**A search among crystals of space group P-43m that contain selenium for a given transverse speed of sound**

This search covers 8 crystals of space group P-43m that contain selenium. We seek a transverse speed of sound of 1.7 km/s within 0.1 km/s. Each candidate is calculated in turn with PET-OMat-S+D3(BJ) in UPET 0.3.1.

Earlier calculations provide the following values of mean nearest-neighbour distance.

| candidate | mean nearest-neighbour distance (Å) |
|---|---|
| Hg4TeSe3 | 2.706 |
| Mg3HgSe4 | 2.576 |
| Hg4Te3Se | 2.756 |
| Zn4Te3Se | 2.544 |
| Cd4Te3Se | 2.733 |
| Zn4TeSe3 | 2.485 |
| Mg4Te3Se | 2.661 |
| Mg3PbSe4 | 2.628 |

This trend holds for crystals of space group P-43m that contain selenium in earlier results: a larger mean nearest-neighbour distance mostly means a lower transverse speed of sound. It guides the next choice.

We start with Hg4Te3Se. It gives 1.3 km/s. Since this is too low, a crystal with a smaller mean nearest-neighbour distance is taken next: Mg4Te3Se, with a mean nearest-neighbour distance of 2.661 Å, which gives 1.7 km/s. This crystal is the one sought, and the search stops.